Which of the 12 crystals that contain tin has a mean nearest-neighbour distance within 0.03 Å of 2.09 Å? I calculated the candidates in turn with CHGNet 0.3.0, using the chgnet package. Below, the candidates are listed with their mean atomic mass, known in advance.

```
candidate      structure  mean atomic mass (u)
CoSnPF            P4/mmm                 56.90
HfSnO4          P2_12_12                 60.20
SiSn3O8             P2/m                 42.68
Si3SnO8             Pmmm                 27.58
LuAuSn      half-Heusler                163.55
SiSn         zinc blende                 73.40
Ba2SnO4           I4/mmm                 65.34
Sr2ZrSnO6         P4/mmm                 48.12
GeSnO4            Pmn2_1                 42.56
ZnCuAgSnS4           I-4                 60.47
Si7Sn                 R3                 39.41
ZrMn6Sn6          P6/mmm                 87.16
```

As a guide, earlier results for crystals that contain tin suggest that a higher mean atomic mass usually goes with a larger mean nearest-neighbour distance, and candidates are chosen on that basis. The first candidate is SiSn3O8, with a calculated mean nearest-neighbour distance of 1.96 Å. Too low, so CoSnPF was next, as its mean atomic mass of 56.90 u is higher. The result was 2.27 Å. Draw a straight line through the last two points. It reaches the target at a mean atomic mass of roughly 48.64 u. Sr2ZrSnO6, at 48.12 u, is the closest match left. It gives 2.23 Å. I have to report that the search did not turn up the crystal. From the data collected so far, and following the selection rule, its mean atomic mass ought to lie between 42.68 u and 48.12 u. No candidate that has not yet been tried sits in that window. For reference, the closest result was 1.96 Å for SiSn3O8.